### Finding a crystal with a target maximum zone-centre phonon frequency without LO shift among crystals of space group Pmm2

Which of 11 crystals of space group Pmm2 has a maximum zone-centre phonon frequency without LO shift of 145.0 cm⁻¹, within 9.0 cm⁻¹? We calculate the maximum zone-centre phonon frequency without LO shift one candidate at a time with PET-OMAD-S in UPET. We start from the mean atomic mass of each candidate, already available and shown below.

| candidate | mean atomic mass (u) |
|---|---|
| ZrHf2TiSi4 | 76 |
| Al6Sb3AsP2 | 55 |
| HfTi3C2N2 | 47 |
| HfV3Si4 | 55 |
| Al3Ga3Sb5N | 76 |
| HgSnTeS | 120 |
| In6Sb3AsP2 | 99 |
| Ga6Sb3AsP2 | 77 |
| SnPbTeS | 121 |
| Al8CuRuMo2 | 48 |
| BaCaIN | 80 |

In earlier results for crystals of space group Pmm2, the mean atomic mass and the maximum zone-centre phonon frequency without LO shift mostly moved in opposite directions, with a higher mean atomic mass matching a lower maximum zone-centre phonon frequency without LO shift. This informs which candidate comes next. We begin with HfV3Si4, which gives 428.7 cm⁻¹. Since the value is above the target, we turn to In6Sb3AsP2, with a higher mean atomic mass of 99 u. It returns 290.1 cm⁻¹. Too high. The next choice is SnPbTeS, whose mean atomic mass of 121 u is higher, and its result is 143.1 cm⁻¹. This is within the tolerance, so this crystal is the one sought.